Among 8 crystals of space group P3_121, a crystal with a mean nearest-neighbour distance of 1.764 Å, within 0.030 Å, is sought. The candidates are calculated individually with SevenNet-l3i5+D3(BJ) in SevenNet. The mean atomic mass of each candidate is already known and is listed below.

```
candidate  mean atomic mass (u)
Te                        127.6
GeO2                       34.9
BeF2                       15.7
SnO2                       50.2
SiO2                       20.0
Se                         79.0
AlAsO4                     27.7
CO2                        14.7
```

Previous calculations on crystals of space group P3_121 show that a larger mean nearest-neighbour distance is mostly found together with a higher mean atomic mass. The next candidate is chosen with this in mind.

For the first candidate, SnO2, the mean nearest-neighbour distance comes out as 1.969 Å. The result is too high, so a crystal with a lower mean atomic mass is taken next: GeO2, with a mean atomic mass of 34.9 u. It gives 1.759 Å. With this result inside the tolerance, the crystal is identified and the search stops.